We search for the pressure that sets the lattice parameter a of Cr2FeRuN (P4/mmm) to 3.7717 Å within 0.0009 Å. Each run uses r2SCAN in VASP 6.6.1. Calculations are available only at 0, 1.5, 3 and 4.5 GPa.

At 0 GPa, the first calculation yields 3.7897 Å. The result to date is too high. The next step follows from the fact that pressure usually shortens the lattice parameters. Setting 3 GPa gives 3.7777 Å. A straight line through the last two runs reaches the target near 4.5 GPa. The nearest available setting is 4.5 GPa. It gives 3.7719 Å. The search is complete after three runs, as this result lies within the tolerance.